**Minimum direct gap across crystals of two elements: searching for a target value**

Out of 12 crystals of two elements, the goal is one with a minimum direct gap of 3.134 eV, within 0.070 eV. Candidates are calculated one after another with PBE+D3 in CP2K. The crystal structures were relaxed beforehand with PBE+D3(BJ), not with the method used for these values. Here are the candidates with their mean atomic mass, which is known beforehand.

```
candidate,mean atomic mass (u)
GaSe (P-6m2),74
PbI2 (P3m1),154
SiS2 (P2_1/c),31
In2S3 (P-3m1),65
InSe (C2/m),97
SnSe2 (CdI2 type),92
GaTe (C2/m),99
HgSe (P3_221),140
InSe (R3m),97
Sb2Se3 (Pnma),96
Bi2Te3 (R-3m),160
As2S3 (P2_1/c),49
```

Earlier results for crystals of two elements show that those with a higher mean atomic mass mostly have a smaller minimum direct gap. That is a useful guide when choosing the next candidate.

1. The first candidate is In2S3, and its minimum direct gap comes out at 1.089 eV.
2. Too low. A lower mean atomic mass should help, so SiS2 is next, with a mean atomic mass of 31 u, and it gives 3.132 eV.

So this crystal is the one, found after two runs.